From a set of 11 crystals of space group C2/m, a crystal with a band gap of 1.21 eV, within 0.06 eV, is to be found. For this, PBEsol calculations in GPAW 26.7.0 are carried out on one candidate after another.

The formation energy of each candidate is known from earlier calculations and is listed below.

```
candidate   formation energy (eV/atom)
Pb6TeSe2S3                       -0.50
In3Au                            -0.09
HfNb3N4                          -1.26
InAu2                            -0.14
WMo6                             -0.01
YCu3Bi2O6                        -1.36
Al2FeB6                          -0.08
AlIn3Cu4O8                       -1.35
TiGe3O8                          -2.07
TaAlN2O                          -1.43
NaTlSb2Te4                       -0.31
```

Earlier results show a trend for crystals of space group C2/m: those with a higher formation energy mostly have a smaller band gap. Candidates are chosen with this in mind. Beginning with AlIn3Cu4O8, the calculation yields a band gap of 0.52 eV. The result lies below the target. Moving to a lower formation energy, the next candidate is TaAlN2O (-1.43 eV/atom), which gives 1.22 eV. This satisfies the tolerance, so the crystal is the one sought. The search required two runs in total.